## Searching among films with (11-20) faces that contain selenium for a chosen ionisation energy

Among 9 films with (11-20) faces that contain selenium, we look for one whose ionisation energy is 6.47 eV, to within 0.08 eV. Each candidate is calculated separately with HSE06@PBE, using GPAW 26.7.0. We take the crystal structures as relaxed earlier with PBEsol.

From earlier calculations, the band gap of each candidate is already known. The values are listed below.

```
candidate	crystal structure	film	band gap (eV)
SnPbTeSe(11-20)	R3m	4.4 Å	1.51
Zn2Cd2Te3Se(11-20)	–	9 Å, Se at the surface	2.19
CdSe(11-20)	wurtzite	8.6 Å	2.37
Cd2TeSe(11-20)	P3m1	13.3 Å	1.81
Zn2Cd2SeS3(11-20)	–	8 Å, Se at the surface	3.13
Ge2SnTe2Se(11-20)	P3m1	6.3 Å	0.63
SnPbSeS(11-20)	R3m	8.4 Å	1.40
Zn2SeS(11-20)	P3m1	3.9 Å	4.02
Sn3Te2Se(11-20)	P-3m1	8.7 Å	0.81
```

The choice is guided by what earlier results show for films with (11-20) faces that contain selenium. Within this group, a larger band gap mostly comes with a higher ionisation energy.

The first candidate is SnPbTeSe(11-20), and its ionisation energy comes out as 4.91 eV. Since the value is too low, the next candidate should have a larger band gap. We take Zn2Cd2SeS3(11-20), with 3.13 eV, which gives 6.73 eV. That lies above the target, so we look for a smaller band gap. The choice is CdSe(11-20), whose band gap is 2.37 eV, and the result is 6.37 eV. So the search ends without a match. Taking the results so far together with the rule that guided the search, the crystal we want should have a band gap between 2.37 eV and 3.13 eV, yet none of the candidates we have not tried falls in that range. The closest we came was CdSe(11-20), at 6.37 eV.